### Adjusting the strain along [001] under uniaxial stress to reach a target density in La3Al3N2O6 (Cm)

In this example, the strain along [001] under uniaxial stress is sought at which the density of La3Al3N2O6 (Cm) reaches 4.777 g/cm³, within 0.005 g/cm³. The question is answered by calculations with PET-OMat-S in UPET. For this question, the settings at which runs can be carried out are -2.4, -1.2, 0, +1.2 and +2.4 %, and no others.

First, the calculation is run at +2.4 %, giving 4.752 g/cm³. So far the result is too low. It is known that stretching a crystal usually lowers its density. Accordingly, 0 % is tried next, and 4.804 g/cm³ is obtained. A linear estimate from the last two runs puts the target at about +1.2 %. Since the nearest setting that can be used is +1.2 %, the next run is made there. It gives 4.778 g/cm³. The difference from the target, 4.777 g/cm³, is now within the tolerance, so the search can be ended.